Screening crystals of three elements for a chosen maximum zone-centre phonon frequency without LO shift

Task: among 14 crystals of three elements, find one whose maximum zone-centre phonon frequency without LO shift is 158.92 cm⁻¹, within 20.00 cm⁻¹. Candidates are computed one after another. We use PBEsol in the unnamed plane-wave code.

The table gives the volume per atom for each candidate. These values come from earlier calculations.

```
candidate           volume per atom (Å³)
CdTiO3 (R3c)                       11.20
SrSnTe3 (P6_3/mmc)                 32.79
Sc3TiN4 (Pm-3m)                    10.58
HgTe4S (Pmmn)                      29.79
TiRu2Ge (P4/mmm)                   13.76
InCu2Sb (P-6m2)                    18.29
FeTeSe (Pmn2_1)                    18.11
ZnIn2Se4 (I-4)                     26.46
Mg3Sn2S2 (R-3m)                    22.14
Nb3MoN4 (P-6m2)                    10.28
HfNiSi2 (Pmn2_1)                   13.79
Al6GaP7 (R3m)                      20.42
ThMn2Si2 (I4/mmm)                  16.01
BaPtSb (P-6m2)                     28.79
```

We limit the rule to crystals of three elements. For these, earlier results show that a larger volume per atom mostly means a lower maximum zone-centre phonon frequency without LO shift. The next candidate is chosen accordingly.

1. The first candidate is FeTeSe. Its maximum zone-centre phonon frequency without LO shift comes out as 295.62 cm⁻¹.
2. Too high. The next candidate needs a larger volume per atom. We take Mg3Sn2S2, at 22.14 Å³. The result is 368.89 cm⁻¹.
3. Mg3Sn2S2 breaks the rule of thumb. Its result moved away from the target. The volume per atom does not settle the matter alone. We keep searching. To bring the result down, we choose a crystal with a larger volume per atom, HgTe4S at 29.79 Å³, which gives 207.79 cm⁻¹.
4. A linear estimate asks for a volume per atom of about 32.11 Å³. Of the remaining crystals, SrSnTe3 is nearest, with 32.79 Å³. This gives 168.18 cm⁻¹.

This crystal meets the target of 158.92 cm⁻¹. The search stops here.